Aim: find the biaxial strain in the (001) plane at which TiWSi4 (F222) has an in-plane stress of −5.979 GPa, within 0.500 GPa. Calculations with PBEsol in VASP 6.6.1. Available settings for the runs: -1.6, -0.8, +0.8 and +1.6 %. No other values can be run.

Initial setting +1.6 %. Result: 4.888 GPa. So far the value is too high. The next run uses −0.8 %, chosen because more stretching needs more tensile stress. It gives −2.824 GPa. From a linear estimate through the last two points, the target lies at about −1.78 %. The nearest setting available is −1.6 %, which gives −5.912 GPa. That meets the target −5.979 GPa within tolerance. Search stopped after three runs.